Using PBEsol in the unnamed code, we vary the share of Al replaced by Ga for AlN (wurtzite) until its lattice parameter a comes to 3.184 Å, within 0.003 Å. Only the settings 0, 33.3, 66.7, 83.3 and 100 % are available for runs.

At 66.7 %, the first result is 3.157 Å. Too low so far, and with one point the direction is unknown. The run at 33.3 % gives 3.134 Å.

Since the last step went the wrong way, we try 83.3 % on the opposite side. It gives 3.170 Å. The last step went the right way but not far enough, so we go further, to 100 %. It gives 3.183 Å. That is within the tolerance, which ends the search after four runs.